### Finding the share of Ga replaced by Al at which Ga4C (R-3m) reaches a target maximum zone-centre vibration frequency

We want a maximum zone-centre vibration frequency of 1660.17 cm⁻¹ for Ga4C (R-3m), within 4.00 cm⁻¹. The setting to change is the share of Ga replaced by Al. All runs are SevenNet-l3i5 calculations in SevenNet. We can only run the calculation at 0, 33.3, 41.7 and 83.3 %. No other settings are available.

We start at 41.7 %. The result is 1676.39 cm⁻¹. Too high. With only one point, the direction is unclear. A run at 33.3 % gives 1672.27 cm⁻¹. The linear estimate from the last two runs is about 8.6 %. The closest setting we can use is 0 %. There the result is 1658.27 cm⁻¹. The value matches 1660.17 cm⁻¹ within the tolerance, and no further run is needed.